The aim was to find the pressure at which CaCu2Si2 (I4/mmm) has a lattice parameter a of 3.99 Å, to within 0.01 Å, using PBEsol calculations in GPAW. The available runs are restricted to 0, 2, 4, 6 and 8 GPa, and intermediate settings were not computed.

A first calculation at 0 GPa yields 4.02 Å.

The value so far is too high, and since pressure usually shortens the lattice parameters, the next run moved to 4 GPa, which gave 3.97 Å.

A straight line through the last two runs reaches the target at about 2.4 GPa. The nearest available setting is 2 GPa, which gives 3.99 Å.

The result falls within the tolerance, so no further runs are needed. In total the search took three runs.